This memo sets out a search among 9 tin-doped crystals for a substitution energy of 2.63 eV within 0.10 eV, calculating one candidate at a time with r2SCAN in the unnamed code. Earlier calculations give the following values of change in volume per atom for the candidates.

| candidate | crystal structure | defect | change in volume (%) |
|---|---|---|---|
| KNa2AsO4 | I-42m | Sn-doped, cell of 32 atoms | 3.3 |
| ScAlGa2O6 | R3 | Sn-doped, cell of 40 atoms | 4.4 |
| In4SbAs2P | P3m1 | Sn-doped, cell of 32 atoms | 1.7 |
| ScAl2In3N6 | P31m | Sn-doped, cell of 36 atoms | 0.5 |
| RuP3 | P-1 | Sn-doped, cell of 48 atoms | 1.7 |
| Ta2NbWMo2 | Cmm2 | Sn-doped, cell of 24 atoms | 0.8 |
| ZnS | zinc blende | Sn-doped, cell of 32 atoms | 3.6 |
| LaInCu2O4 | C2/m | Sn-doped, cell of 32 atoms | −1.4 |
| NbAl3 | I4/mmm | Sn-doped, cell of 36 atoms | 1.3 |

Earlier results for tin-doped crystals show that those with a larger change in volume per atom mostly have a higher substitution energy. This guides the choice of candidates.

1. Starting with Sn-doped KNa2AsO4, the substitution energy comes out at 3.71 eV.
2. Since the value is too high, the search moves to a smaller change in volume per atom and takes Sn-doped RuP3 (1.7 %), which yields 2.68 eV.

That identifies the crystal sought. The search is complete after two runs.